Among 14 crystals with the Heusler structure, we want one whose longitudinal speed of sound comes to 3.02 km/s, within 0.10 km/s. The calculations use PBEsol in VASP 6.6.1, one candidate at a time.

The table below lists the mean nearest-neighbour distance for each candidate, taken from earlier calculations.

| candidate | mean nearest-neighbour distance (Å) |
|---|---|
| Al2NiCu | 2.515 |
| LaMg2Ag | 3.101 |
| LiAlAg2 | 2.701 |
| MnCo2Ge | 2.448 |
| TiAlNi2 | 2.523 |
| ZrAlCu2 | 2.674 |
| TmInAg2 | 2.983 |
| LiIn2Pd | 2.820 |
| HfVMn2 | 2.580 |
| Ac2ZnGe | 3.320 |
| ScAlNi2 | 2.591 |
| LiPd2Si | 2.544 |
| VAlCo2 | 2.461 |
| LuRu2Sn | 2.798 |

Here is a helpful pattern from earlier results: among crystals with the Heusler structure, the longitudinal speed of sound mostly falls as the mean nearest-neighbour distance rises. So we let the mean nearest-neighbour distance guide our choice.

For ScAlNi2, the first one we try, the longitudinal speed of sound is 6.25 km/s. The value is above the target. We move to a larger mean nearest-neighbour distance and pick Ac2ZnGe, with 3.320 Å, which gives 3.06 km/s. We have found our crystal, so the search is finished.